The task is to find, among 10 crystals that contain magnesium, one with a band gap of 2.813 eV within 0.100 eV. Candidates are calculated one after another using HSE06 in VASP 6.6.1.

Each candidate is listed below together with its mean atomic mass, which is known in advance.

| candidate | mean atomic mass (u) |
|---|---|
| Mg3ZnSe4 (P-43m) | 57 |
| CaMgPb2P4 (P222_1) | 75 |
| Mg2SbN3 (Cmc2_1) | 35 |
| Ca2Mg4Se3S3 (P2/m) | 43 |
| MgZnO2 (P4/nmm) | 30 |
| MgSiO3 (Cmcm) | 20 |
| MgGeN2 (R-3m) | 31 |
| LaMgNO (P4/mmm) | 48 |
| Mg2Zn3TeSe4 (R3m) | 69 |
| LiMg2AlSe4 (I-42m) | 50 |

Among crystals that contain magnesium, a higher mean atomic mass has mostly gone with a smaller band gap in earlier results. This helps us decide which candidate to try.

For LaMgNO, the first candidate, the calculated band gap is 1.212 eV. Too low. A lower mean atomic mass should help, so Mg2SbN3 is next, with a mean atomic mass of 35 u. It gives 2.780 eV. This is the crystal we were looking for, so the search stops here.